At which pressure does the density of Si3N4 (I-43d) reach 3.461 g/cm³, within 0.008 g/cm³? We answer this with TPSS calculations in VASP. Our calculations admit no settings other than 0, 3, 6 and 12 GPa.

We start the search at 0 GPa, which gives 3.446 g/cm³. So far the value is too low. Given that pressure raises the density, the search turns to 3 GPa, where the calculation yields 3.486 g/cm³. The search ends without a setting inside the tolerance. The results for 0 GPa and 3 GPa, which are adjacent, bracket the target 3.461 g/cm³. Of these, 0 GPa comes closest and gives 3.446 g/cm³. Interpolating linearly between them yields about 1.1 GPa for the target.